**Tuning the density of states near the Fermi level of Mo (bcc) by thickness of a film with (110) faces**

At what thickness of a film with (110) faces does the density of states near the Fermi level of Mo (bcc) reach 0.815 states/eV per atom, within 0.010 states/eV per atom? Calculations with PBE in SIESTA 5.4.2 were used to find out. Be aware that the structures were not relaxed with the same method. The relaxation was done earlier with LDA. Calculations are available only at the following settings: 6.6, 11, 15.4 and 19.8 Å.

Starting from 15.4 Å, the first result is 0.766 states/eV per atom.

That is too low, and one run alone does not show which way to move, so a second run was made at 11 Å. It gives 0.808 states/eV per atom.

That meets the target within the tolerance, which ends the search after two runs.